The biaxial strain in the (001) plane is sought at which the density of AlSb (zinc blende) reaches 4.137 g/cm³, within 0.006 g/cm³. This is answered by calculations with PET-MAD-S 1.6 in UPET. Available settings: 0, +1, +2 and +3 %. No other settings can be run.

First, +3 % is tried. It gives 4.062 g/cm³.

+1 % is chosen next. The reason is that the current value is too low and stretching a crystal usually lowers its density. The run at +1 % gives 4.138 g/cm³.

The target of 4.137 g/cm³ is therefore reached within the tolerance. The search stops here.

The exact target, 4.137 g/cm³, is expected at about +1.03 % by interpolation between the runs.